In this part we want to find which of 8 films that contain nickel has a maximum atomic spin moment of 0.55 μB, within 0.09 μB. The maximum atomic spin moment is calculated for one candidate at a time with PBEsol in FLEUR MaX-R8.1. The structures we used were relaxed beforehand with a different method, LDA.

For each candidate, the density of states near the Fermi level is known from previous calculations:

\begin{tabular}{lrrr}
\hline
candidate & crystal structure & film & DOS within 0.2 eV of the Fermi level (states/eV per atom) \\
\hline
Fe2CoNi(110) & P4/mmm & 6.8 Å & 1.242 \\
MnZn2Ni(110) & P4/mmm & 7.4 Å & 0.680 \\
Ni5Pd2(111) & – & 14 Å, Pd at the surface & 1.405 \\
MnFe2Ni(110) & P4/mmm & 3.4 Å & 1.351 \\
Ni2CuPt2Ir(001) & – & 12 Å, Ir at the surface & 1.445 \\
CoNi2CuPt2(001) & – & 12 Å, Co at the surface & 1.281 \\
Fe2Ni5(111) & – & 14 Å, Fe at the surface & 1.396 \\
Ni5Ru2(111) & – & 14 Å, Ru at the surface & 1.522 \\
\hline
\end{tabular}

Previous results for films that contain nickel suggest that the density of states near the Fermi level and the maximum atomic spin moment tend to move in opposite directions: a higher density of states near the Fermi level mostly means a smaller maximum atomic spin moment. We let this guide our choice. The first candidate is MnZn2Ni(110), and its maximum atomic spin moment comes out as 3.11 μB. This is higher than we want, so we went to CoNi2CuPt2(001), whose density of states near the Fermi level of 1.281 states/eV per atom is higher. We get 1.79 μB. Since this is too high, the next candidate should have a higher density of states near the Fermi level. We chose Ni5Ru2(111) (1.522 states/eV per atom) and got 0.61 μB. This matches 0.55 μB within the tolerance, so the search is over.